I look for a minimum direct gap of 3.94 eV, within 0.06 eV, among 14 films that contain boron. The calculations are done with PBE in VASP, one crystal at a time. Here is the mean nearest-neighbour distance of each candidate, as found in earlier calculations.

| candidate | crystal structure | film | mean nearest-neighbour distance (Å) |
|---|---|---|---|
| B6P(0001) | R-3m | 7.9 Å | 1.7305 |
| AlB2N3(010) | Cm | 6.6 Å | 1.5350 |
| BSb(110) | zinc blende | 7.5 Å | 2.2442 |
| InBBiAs(11-20) | R3m | 8.3 Å | 2.2787 |
| B2SbP(11-20) | P3m1 | 3.5 Å | 1.9371 |
| Al2BN3(100) | Cmc2_1 | 4.5 Å | 1.6896 |
| Ga3B2SbAs4(11-20) | R3m | 7.7 Å | 2.2834 |
| LiBC(11-20) | P6_3/mmc | 6.9 Å | 1.7336 |
| BN(11-20) | wurtzite | 5.1 Å | 1.4666 |
| Ca3BN3(110) | P4/mmm | 5.1 Å | 1.8806 |
| ScB2N3(110) | C2/m | 7.6 Å | 1.5170 |
| CsNa2BO3(100) | Pmmn | 8.8 Å | 1.9062 |
| GaBSb2(11-20) | R3m | 8.1 Å | 2.3744 |
| Al3B3PN5(11-20) | – | 9 Å, P at the surface | 1.6385 |

Earlier results for films that contain boron show that those with a larger mean nearest-neighbour distance mostly have a smaller minimum direct gap. I use this to guide my choice.

1. For BSb(110), the first candidate, I find 0.96 eV.
2. The result is too low. The next candidate should have a smaller mean nearest-neighbour distance, so I take BN(11-20), with 1.4666 Å, and obtain 3.92 eV.

This is close enough to the target of 3.94 eV, so I stop here with this crystal after two runs.